Goal: a lattice parameter a of 3.063 Å (within 0.004 Å) for Zr (hcp), to be reached by adjusting the pressure. All runs used LDA in SIESTA. The runs were limited to 0, 2, 4 and 8 GPa. No other settings were possible.

The first run, at 4 GPa, gave 3.107 Å.

The value so far was too high. Since pressure usually shortens the lattice parameters, the next run used 8 GPa, on the side this pointed to, and gave 3.065 Å.

This result was close enough to the target of 3.063 Å, within the tolerance, and the search was finished.